### Finding the biaxial strain in its plane that gives ScSbTeSe2 (single layer) a target band gap

The question addressed here is what biaxial strain in its plane gives ScSbTeSe2 (single layer) a band gap of 1.32 eV, to within 0.01 eV. Each step is a calculation with rSCAN, carried out in VASP 6.6.1. The available settings are limited to 0, +0.5, +1 and +2 %.

The first run, at 0 %, gives 1.39 eV.

The first run used a setting at one end of the available range, and its value was too high. Only settings on one side therefore remain, and the next is +1 %, which gives 1.32 eV. This meets the target within the tolerance, and the search finished after two runs.